The aim is to find the share of O replaced by S at which BPO4 (I-4) reaches an electronic permittivity of 6.68, to within 0.20. We use PBEsol calculations, run in VASP. Calculations are only available at the following settings: 0, 25, 50, 75 and 100 %.

The starting point is 25 %, with a result of 3.43. That is too low, and one run does not tell us which way to go, so we try a second run at 50 %. It gives 4.36.

We are getting closer but have not reached the target yet, so we continue to 75 %, which gives 5.58. A linear estimate based on the last two runs gives about 98 %. The closest available choice is 100 %, which yields 6.62. That is within the tolerance, so the search stops here.